Screening crystals that contain indium by band gap

Among 11 crystals that contain indium, we look for one with a band gap of 4.3 eV, to within 0.1 eV. Each candidate is calculated in turn, with HSE06@PBE in GPAW 26.7.0. The structures used here had already been relaxed with PBEsol. We start from the known mean atomic mass of each candidate:

| candidate | structure | mean atomic mass (u) |
|---|---|---|
| Ga2InAs3 | Cmc2_1 | 79.8 |
| AlInBN3 | Cm | 32.4 |
| In2BP3 | I-4m2 | 55.6 |
| Al2In4SbP5 | Pm | 65.8 |
| Cs2LiInCl6 | Fm-3m | 60.0 |
| Al2GaInO6 | P-3m1 | 33.5 |
| AlIn2AsP2 | I-4m2 | 65.6 |
| LaInO3 | cubic perovskite | 60.3 |
| Ga5In3N8 | Pm | 50.3 |
| InGaZnO4 | R3m | 44.8 |
| AlIn2As2P | Imm2 | 72.9 |

The choice is guided by earlier results for crystals that contain indium, in which those with a higher mean atomic mass mostly have a smaller band gap.

First up is In2BP3, with a band gap of 1.0 eV. That is too low, so next we take a crystal with a lower mean atomic mass: Al2GaInO6, whose mean atomic mass is 33.5 u. It gives 4.4 eV. Close enough to 4.3 eV. This crystal is the one we were after.